# Finding the pressure at which GaInS2 (P-6m2) reaches a target lattice parameter a

To locate the pressure at which GaInS2 (P-6m2) attains a lattice parameter a of 3.642 Å within 0.002 Å, we performed LDA calculations in SIESTA at several settings. The setup permits computations at 0, 0.5, 1, 1.5 and 2 GPa, and no further settings are included in the series.

At 0 GPa, the starting point of the search, the result is 3.682 Å.

As the current result is too high and pressure usually shortens the lattice parameters, the search continues on the side this indicates, with 0.5 GPa. That run gives 3.671 Å.

The linear estimate from the last two runs places the target at roughly 1.82 GPa, so the next run is made at 2 GPa, the nearest setting available. It gives 3.641 Å.

The result therefore agrees with the target of 3.642 Å within the tolerance, and no further runs are needed.